Here the question is which of 13 sheets that contain selenium has a minimum direct gap of 2.26 eV, within 0.07 eV. To answer it, I calculate the minimum direct gap with r2SCAN+rVV10 in the unnamed code, one crystal at a time.

From earlier calculations I already know the mean nearest-neighbour distance of each candidate:

| candidate | form | mean nearest-neighbour distance (Å) |
|---|---|---|
| Bi2Sb2Te2SeS3 | single layer | 2.771 |
| In2SeS | single layer | 2.553 |
| Ge2Sb4Te7Se | single layer | 2.933 |
| Th2SeS5 | 2 layers | 2.509 |
| SnSb2Te2Se2 | single layer | 2.896 |
| GeSb2Te3Se | single layer | 2.907 |
| BiSbSe3 | 2 layers | 2.857 |
| In2Se3 | single layer | 2.594 |
| InSe | single layer | 2.642 |
| SnSeS | 3 layers | 2.628 |
| ZrTiSnSe6 | 2 layers | 2.606 |
| BiSb5Te6Se3 | 2 layers | 2.980 |
| Hf3SnSe2S6 | single layer | 2.567 |

Earlier results for sheets that contain selenium show that those with a larger mean nearest-neighbour distance mostly have a smaller minimum direct gap. I use this to guide my choice.

I begin the search with SnSeS and obtain a minimum direct gap of 1.29 eV. To bring the value up, I go to a crystal with a smaller mean nearest-neighbour distance: Th2SeS5 (2.509 Å). It gives 2.24 eV. So this is the crystal the search was after, and I stop here.